## Looking through films that contain cadmium for a given surface energy

The question is which of 14 films that contain cadmium has a surface energy of 1.52 J/m², within 0.05 J/m². I calculated the surface energy for one candidate at a time, with SevenNet-0 in SevenNet. Each candidate's mean nearest-neighbour distance is known from earlier calculations, as follows:

| candidate | crystal structure | film | mean nearest-neighbour distance (Å) |
|---|---|---|---|
| CdSiN2(010) | Pna2_1 | 10.0 Å | 1.8532 |
| ZnCd2Te3(100) | Imm2 | 8.9 Å | 2.7021 |
| Cd2SnO4(010) | Pbam | 14.9 Å | 2.1366 |
| ZnCdTe2(11-20) | P3m1 | 6.6 Å | 2.6809 |
| MgCdSeS(11-20) | P3m1 | 6.3 Å | 2.4890 |
| Mg2ZnCdO4(11-20) | R-3m | 4.6 Å | 2.0936 |
| CdTe(10-10) | wurtzite | 16.1 Å | 2.8278 |
| MgZnCdO3(11-20) | P3m1 | 7.9 Å | 1.9882 |
| MgZnCd3Te5(11-20) | R3m | 4.5 Å | 2.7243 |
| ZnCdO2(11-20) | R3m | 10.1 Å | 2.0091 |
| CdHg(11-20) | R-3m | 14.2 Å | 3.0372 |
| Mg2Cd(001) | Cmcm | 5.0 Å | 3.0482 |
| CdHgSeS(11-20) | R3m | 4.3 Å | 2.5222 |
| Zn2Cd2SeS3(11-20) | R3m | 6.0 Å | 2.3960 |

Earlier results for films that contain cadmium show that those with a larger mean nearest-neighbour distance mostly have a lower surface energy. I used that to choose among the candidates.

The search began with CdTe(10-10). That gives 0.16 J/m².

The result is below the target. I moved to a crystal with a smaller mean nearest-neighbour distance, CdSiN2(010) with 1.8532 Å. It comes out at 1.51 J/m².

That matches the target of 1.52 J/m². The search ends with this crystal, after two runs.